# Finding the share of W replaced by Zr that gives WMo2 (CdI2 type) a chosen lattice parameter a

I tried to determine the share of W replaced by Zr at which WMo2 (CdI2 type) reaches a lattice parameter a of 4.488 Å, allowing a deviation of 0.002 Å. All runs were done with r2SCAN in VASP 6.6.1. Only 0, 11.11, 16.67 and 25 % could be used as settings in my runs.

I started at 0 % and got 4.469 Å.

Since I had started at one end of the range and the result was too low, I could only move in one direction. I chose 11.11 % next, and it gave 4.482 Å.

A straight line through the last two runs reaches the target at about 16.2 %. The nearest setting I could use was 16.67 %, and it gave 4.489 Å.

That is close enough to the target of 4.488 Å, and the search ended after three runs.

I have collected every run in the following table, keeping the order in which they were done.

| share replaced (%) | a (Å) |
|---|---|
| 0 | 4.469 |
| 11.11 | 4.482 |
| 16.67 | 4.489 |